Target: density of ZnH8Br2N4 (C2/m) at 3.107 g/cm³ ± 0.007 g/cm³. Variable: biaxial strain in the (001) plane. Method PBEsol, program VASP 6.6.1. Runs are available only at -1, 0, +1 and +2 %.

Initial setting 0 %, result 3.205 g/cm³.

+1 % was chosen next because stretching a crystal usually lowers its density and the value so far is too high. It gives 3.155 g/cm³.

A line through the last two results gives about +2.0 %. Nearest setting is +2 %, result 3.108 g/cm³.

The result is close enough to 3.107 g/cm³. Search ends.

For reference, the runs in the order performed:

```
strain (%)	density (g/cm³)
0	3.205
1	3.155
2	3.108
```